**Finding the share of S replaced by Se that gives In2S3 (Cc) a set density**

At which share of S replaced by Se does the density of In2S3 (Cc) come to 4.879 g/cm³, within 0.060 g/cm³? We find out with r2SCAN in the unnamed code. Our data set gives results at 0, 33.3, 66.7, 83.3 and 100 % only.

We start at 33.3 %. The result is 4.505 g/cm³. The value is too low. One run does not show which way to go, so we try 0 %. It gives 4.098 g/cm³. Fit a straight line to the last two points. It predicts the target at about 64 %. At 66.7 %, the nearest setting, we obtain 4.869 g/cm³. Target met: 66.7 % yields 4.869 g/cm³. This takes three runs.